Calculations with PBEsol in the unnamed code are used to determine the pressure at which the volume per atom of BaPbNCl (Pmm2) equals 26.282 Å³, within 0.200 Å³. Runs can be performed at 0, 1.5, 3, 4.5 and 6 GPa, and at no other setting.

A first calculation at 1.5 GPa gives 25.291 Å³. It is known that pressure lowers the volume per atom. As the value was too low, the search moved to 0 GPa, and the result was 26.302 Å³. This is within the tolerance, and the search was stopped after two runs.